Screening crystals of space group P-4m2 for a wanted mean nearest-neighbour distance

Which of 9 crystals of space group P-4m2 has a mean nearest-neighbour distance of 2.384 Å, within 0.030 Å? To answer this, candidates are calculated one after another with LAK in VASP. The candidates and their known mean atomic masses are listed in the table.

```
candidate,mean atomic mass (u)
GaAlSb2,85.06
GaAlN2,31.18
In2SbAs,106.58
Ga2PN,46.11
LuNbO4,55.31
GaAlAs2,61.64
GaIn3N4,58.78
ZrTiSi2O8,26.94
MgZnSe2,61.91
```

The choice was guided by earlier results for crystals of space group P-4m2, among which those with a higher mean atomic mass mostly also have a larger mean nearest-neighbour distance.

GaIn3N4 is calculated first, with a result of 2.119 Å. The result is below the target, so we choose a crystal with a higher mean atomic mass, namely MgZnSe2 (61.91 u). It gives 2.522 Å. This is too high, so a crystal with a lower mean atomic mass is next: GaAlAs2, whose mean atomic mass is 61.64 u. It gives 2.485 Å. To reach the target of 2.384 Å, the search rule and the values obtained so far call for a mean atomic mass in the range 58.78 u to 61.64 u. The untried candidates all lie outside this range, and for this reason no further runs were made. The best result remains that of GaAlAs2, 2.485 Å.